## A target band gap among crystals of space group C2/m

Target: a band gap of 2.9 eV, within 0.2 eV. Candidates: 16 crystals of space group C2/m. Each is calculated in turn with GLLB-SC, using GPAW. Structures had been relaxed with PBEsol before these calculations. The table lists the known mean atomic mass of each candidate.

| candidate | mean atomic mass (u) |
|---|---|
| TaNO | 70.32 |
| Si5Ge | 35.51 |
| Pb6SeS5 | 123.54 |
| Li5SbO5 | 21.50 |
| CdCu2SnO4 | 52.78 |
| CdSn2PbS4 | 85.66 |
| Rb2TeO3 | 57.76 |
| MgGeO3 | 28.99 |
| Sr2ZrHfN4 | 62.62 |
| CdPb5Te6 | 159.50 |
| HfSiGe4N8 | 43.51 |
| Sc2AlN3 | 26.49 |
| Al3InN4 | 31.47 |
| ScInN2 | 46.95 |
| Si3Ge2SnN8 | 32.88 |
| V2CdO6 | 34.48 |

The choice uses a trend from earlier results for crystals of space group C2/m: where the mean atomic mass is higher, the band gap is mostly smaller.

1. First candidate: Sr2ZrHfN4, with 1.7 eV.
2. To raise the result, the next crystal has a lower mean atomic mass: Si5Ge, 35.51 u, giving 1.0 eV.
3. Here the rule of thumb fails: Si5Ge moved the result away from the target. Mean atomic mass is not the whole story. The search goes on. Since the value is too low, the next candidate has a lower mean atomic mass: Li5SbO5, with 21.50 u. Result: 5.7 eV.
4. A linear estimate puts the target at a mean atomic mass of about 29.85 u. MgGeO3, at 28.99 u, is the nearest remaining candidate and gives 5.3 eV.
5. To lower the result, the next crystal has a higher mean atomic mass: Si3Ge2SnN8, 32.88 u, giving 2.9 eV.

That is the crystal we were looking for, found after five runs.